The task is to find which of 11 crystals of space group Cm that contain nitrogen has a shear modulus of 40 GPa, to within 2 GPa. Calculations with MACE-MPA-0+D3(BJ) in MACE give the shear modulus of one candidate at a time.

Earlier calculations supply the formation energy for all candidates, and the table below lists them.

| candidate | formation energy (eV/atom) |
|---|---|
| AlB3PN3 | -0.636 |
| Al4Ga4PN7 | -0.897 |
| ZrTi5N4O6 | -2.506 |
| Y2Al3GaN6 | -1.295 |
| YAl2Ga4InN8 | -0.824 |
| ZrHf5N6O3 | -2.327 |
| Al3Ga3P5N | -0.462 |
| YGaInN3 | -0.724 |
| GaB3PN3 | -0.413 |
| Y2Sc3AlN6 | -1.787 |
| Zr5HfN6O3 | -2.205 |

Earlier results for crystals of space group Cm that contain nitrogen show that those with a higher formation energy mostly have a lower shear modulus, and this guides the choice of the next candidate.

A calculation for ZrTi5N4O6, the first candidate, yields 72 GPa. That is too high, so the next candidate has a higher formation energy: Y2Al3GaN6, at -1.295 eV/atom. It gives 55 GPa. To bring the result down, the next candidate is YGaInN3, whose formation energy of -0.724 eV/atom is higher. It gives 41 GPa. With this result, the search has found the crystal it looks for.